For AuPt (R-3m), the biaxial strain in the (0001) plane that gives a density of states near the Fermi level of 0.629 states/eV per atom within 0.007 states/eV per atom is determined with PBEsol, using GPAW. Calculations can be carried out at -1.6, -0.8, 0, +0.8 and +1.6 % and at no other settings.

The initial calculation is performed at −0.8 % and yields 0.556 states/eV per atom. This is too low, and one run does not show which way to go, so a second run is made at +0.8 %. It gives 0.624 states/eV per atom. The tolerance is met, and the search is concluded after two runs.